The aim is to find, among 14 films with (11-20) faces, one with an ionisation energy of 4.80 eV (tolerance 0.10 eV). Each candidate is calculated in turn with HSE06 in VASP. Prior to these runs, each structure was relaxed with PBEsol.

The band gap of each candidate is known from earlier calculations and listed below.

| candidate | crystal structure | film | band gap (eV) |
|---|---|---|---|
| SnPbTe2(11-20) | R-3m | 9.0 Å | 1.065 |
| LiCuBrCl(11-20) | P3m1 | 9.7 Å | 3.886 |
| CsRb3CuIrC4(11-20) | P3m1 | 5.5 Å | 0.500 |
| KSn2AsBr2(11-20) | P-6m2 | 8.3 Å | 0.943 |
| ZnHgSeS(11-20) | P3m1 | 4.0 Å | 3.082 |
| ZnCdTe2(11-20) | P3m1 | 8.8 Å | 2.684 |
| In2CS(11-20) | P3m1 | 7.6 Å | 1.177 |
| BaNiO3(11-20) | P6_3mc | 8.4 Å | 2.534 |
| SnC(11-20) | wurtzite | 7.1 Å, H-capped | 3.600 |
| Al2GaP3(11-20) | P3m1 | 5.8 Å | 1.130 |
| Li2SnN2(11-20) | P-3m1 | 4.9 Å | 1.490 |
| CsRbTiF6(11-20) | P3m1 | 9.1 Å | 6.529 |
| Al2CS(11-20) | R3m | 6.9 Å | 1.913 |
| Na3I2Br(11-20) | P-6m2 | 8.6 Å | 4.640 |

Earlier results show that, for films with (11-20) faces, the ionisation energy is mostly higher when the band gap is larger. This guides which candidate comes next. The search begins with ZnHgSeS(11-20), at 6.51 eV. Too high. Next is Li2SnN2(11-20), with the smaller band gap of 1.490 eV, giving 4.91 eV. A linear estimate from the last two results points to a band gap near 1.381 eV, so we take In2CS(11-20) (1.177 eV), the nearest remaining, and get 5.27 eV. The result for In2CS(11-20) moved away from the target, against the rule of thumb, so the band gap is not all that counts. The search continues. Since the value is too high, we pick KSn2AsBr2(11-20) with its smaller band gap (0.943 eV) and obtain 4.26 eV. Below the target, hence Al2GaP3(11-20) next, whose band gap of 1.130 eV is larger. Result: 6.08 eV. Above the target, hence SnPbTe2(11-20) next, whose band gap of 1.065 eV is smaller. Result: 4.83 eV. The result is within tolerance, so this is the crystal sought, and the search ends after six runs.